# Tuning the uniaxial stress of Ni3Sn2Bi2 (Cm) by strain along [100] under uniaxial stress

Using SevenNet 0.13.0 with SevenNet-0, we search for the strain along [100] under uniaxial stress giving Ni3Sn2Bi2 (Cm) a uniaxial stress of -0.53 GPa, within 0.09 GPa. We can run at -2, -1, +1 and +2 % only.

Starting at -2 %, the calculation yields -1.11 GPa. It is known that more stretching needs more tensile stress. As the current value is too low, the search moves to +1 % and obtains 0.49 GPa.

The linear estimate from the last two runs is about -0.9 %. At -1 %, the nearest setting available, the result is -0.55 GPa. Since this falls within the tolerance, no further run is needed.